## Locating the strain along [100] under uniaxial stress at which Si5GeN8 (Pm) attains a given mean nearest-neighbour distance

We seek the strain along [100] under uniaxial stress at which the mean nearest-neighbour distance of Si5GeN8 (Pm) equals 1.7441 Å to within 0.0006 Å. The calculations use PBEsol as implemented in GPAW 26.7.0. Runs are limited to -3, -1.5, 0, +1.5 and +3 %, and no intermediate settings are available.

At 0 %, the starting point, the result is 1.7471 Å.

So far the value is too high. It is known that stretching a crystal usually moves its atoms apart. The search therefore moves to -3 %, which gives 1.7404 Å.

From the last two runs, a linear estimate puts the target at roughly -1.3 %. The run at -1.5 %, the nearest available setting, gives 1.7437 Å.

The target value is thus reached within the tolerance, and the search ends at this point.